The task is to find, among 9 crystals that contain hafnium, one whose longitudinal speed of sound equals 6.679 km/s to within 0.060 km/s. Candidates are calculated one after another with PET-OMat-S, using UPET.

The mean atomic mass is already known for each candidate and is listed in the following table.

```
candidate    structure  mean atomic mass (u)
Hf4NbN5         I4/mmm                 87.69
HfCrC2          P4/mmm                 63.63
Zr4HfN5           R-3m                 61.34
HfVW2Si4            Pm                 88.68
ZrHf2TiVN5        Imm2                 61.70
HfTiB2          P2_1/m                 61.99
Zr2HfTiN4         P2/m                 58.10
HfMn6Ge2Sn4     P6/mmm                 86.79
HfTiMo2Si4          Pm                 66.32
```

The choice of candidates is guided by a trend seen in earlier results for crystals that contain hafnium, in which a higher mean atomic mass is mostly accompanied by a lower longitudinal speed of sound. Calculated first, HfCrC2 has a longitudinal speed of sound of 6.553 km/s. Too low, then. Moving to a lower mean atomic mass leads to Zr4HfN5 (61.34 u), for which the calculation returns 6.983 km/s. A linear estimate from the last two results gives a mean atomic mass of about 62.96 u. HfTiB2 is nearest among those left. Its mean atomic mass is 61.99 u, and it gives 6.718 km/s. This is the crystal the search was meant to find, and it took three runs to reach it.